Mean nearest-neighbour distance of GaInS3 (Cmc2_1) as a function of biaxial strain in the (010) plane

The aim was to find the biaxial strain in the (010) plane for which the mean nearest-neighbour distance of GaInS3 (Cmc2_1) equals 2.358 Å within 0.001 Å. All runs used rVV10 in the unnamed code. Calculations are available only at the following settings: -1.5, -0.75, 0, +0.75 and +1.5 %.

An initial calculation at 0 % yields 2.370 Å. It is known that stretching a crystal usually moves its atoms apart. As the value so far was too high, the search moved to -1.5 %, where the result was 2.358 Å. With the target of 2.358 Å reproduced within the tolerance, the search is complete.